### Finding the pressure that gives Ni3Cu3Sn2 (Pm) a target density

This search asks at which pressure the density of Ni3Cu3Sn2 (Pm) reaches 9.42 g/cm³, within 0.03 g/cm³. revPBE calculations in SIESTA 5.4.2 answer it. For this question, the data set offers runs at 0, 3, 6 and 9 GPa and nowhere else.

The first run, at 0 GPa, gives 8.98 g/cm³.

The current value is too low, and pressure raises the density. The search therefore continues with 6 GPa, where it finds 9.33 g/cm³.

That step points the right way but falls short, so we go further, to 9 GPa, which yields 9.49 g/cm³.

Between 6 GPa and 9 GPa the result passes the target of 9.42 g/cm³, but both values stay outside the tolerance and no further setting is available. The best result is 9.49 g/cm³, at 9 GPa. A straight line through the two results reaches the target at about 7.7 GPa.

The table below lists every run described above, in the order we made them.

| pressure (GPa) | density (g/cm³) |
|---|---|
| 0 | 8.98 |
| 6 | 9.33 |
| 9 | 9.49 |